The search concerned ZnSe (zinc blende): at which share of Se replaced by S would its band gap be 2.333 eV, within 0.050 eV? It was carried out with PBE+U in Quantum ESPRESSO 7.5. The calculations started from structures that had already been relaxed with PBEsol. Calculations could be performed at 0, 25, 50, 75 and 100 %, and at these settings alone.

The first run, at 25 %, gave 1.604 eV.
As the result lay below the target and the direction was not yet known, a second run was made at 75 %. This gave 2.031 eV.
The value had moved the right way but not far enough. The next run was made further along, at 100 %, and gave 2.355 eV.
This lay within the tolerance of the target, and the search ended there after three runs.

For reference, every run of this search is collected below in chronological order.

```
share replaced (%)  band gap (eV)
25                          1.604
75                          2.031
100                         2.355
```